This record follows a search through 12 crystals that contain lithium for a formation energy of -2.27 eV/atom, within 0.06 eV/atom. Each candidate is calculated in turn with HSE06, using VASP.

We already have the mean nearest-neighbour distance of every candidate from earlier calculations. These values are:

<table>
<tr><th>candidate</th><th>structure</th><th>mean nearest-neighbour distance (Å)</th></tr>
<tr><td>Rb2Li2Br2O</td><td>I4/mmm</td><td>2.61</td></tr>
<tr><td>Li3VO4</td><td>I-42m</td><td>1.81</td></tr>
<tr><td>Li2ScInS4</td><td>P222_1</td><td>2.45</td></tr>
<tr><td>Li2SnTe3</td><td>Cc</td><td>2.73</td></tr>
<tr><td>Li3NbTe3Se</td><td>R3m</td><td>2.54</td></tr>
<tr><td>Li2SnTe3</td><td>Cm</td><td>2.67</td></tr>
<tr><td>BaLi2O2</td><td>I4_1/amd</td><td>1.97</td></tr>
<tr><td>Li8TiSnO8</td><td>Amm2</td><td>1.91</td></tr>
<tr><td>Li6PIO5</td><td>F-43m</td><td>1.87</td></tr>
<tr><td>Li2MoO4</td><td>spinel</td><td>1.87</td></tr>
<tr><td>KLiHgTe2</td><td>I-4m2</td><td>3.05</td></tr>
<tr><td>LiScRhSb</td><td>F-43m</td><td>2.76</td></tr>
</table>

The choice is guided by what earlier results show for crystals that contain lithium: where the mean nearest-neighbour distance is larger, the formation energy is mostly higher as well.

The search begins with Li2SnTe3 (Cc), and the result is -0.68 eV/atom.

The value is too high, which points to a smaller mean nearest-neighbour distance. The next choice, Li3VO4 at 1.81 Å, yields -2.47 eV/atom.

A straight line through the two latest results meets the target at a mean nearest-neighbour distance of about 1.91 Å, so the next candidate is Li8TiSnO8, at 1.91 Å. It yields -2.23 eV/atom.

So this is the crystal that was looked for, and no further candidates need to be checked.